Calculations with mBJ in VASP 6.6.1 were used to find the pressure at which ScCu3Se3 (R-3) has a band gap of 1.066 eV, within 0.010 eV. The geometries come from an earlier relaxation with r2SCAN. Only the settings 0, 5, 10 and 15 GPa can be computed.

At 0 GPa, the first calculation gave 1.190 eV.
Starting at the limit of the range, the first run gave too high a value. The remaining settings all lie on one side of it. Of these, 5 GPa comes next. Its run gives 1.141 eV.
The last two runs define a straight line that meets the target at roughly 12.7 GPa. The nearest setting we could use was 15 GPa, and it gave 1.045 eV.
Because the target lies between the results for 5 GPa and 15 GPa, we chose 10 GPa in between. This run gave 1.093 eV.
The search ends without a suitable setting. The neighbouring settings 10 GPa and 15 GPa bracket the target of 1.066 eV. Both results lie outside the tolerance. The nearer result is 1.045 eV, obtained at 15 GPa. Linear interpolation places the target at about 12.8 GPa.